**Finding the biaxial strain in the (010) plane that gives In3Ag3SnSb (Pm) a desired in-plane stress**

At which biaxial strain in the (010) plane does the in-plane stress of In3Ag3SnSb (Pm) come to -1.341 GPa, within 0.100 GPa? We settle this by calculations with r2SCAN in VASP 6.6.1. Calculations are available only at the following settings: -2.4, -1.2, +1.2 and +2.4 %.

A first calculation at +1.2 % yields 0.369 GPa. With the result too high, we can rely on a simple physical fact: more stretching needs more tensile stress. The setting that this suggests next is -2.4 %, and it gives -1.361 GPa. Since this agrees with -1.341 GPa within the tolerance, the search is complete after two runs. Interpolated between the runs, the setting for exactly -1.341 GPa is about -2.36 %.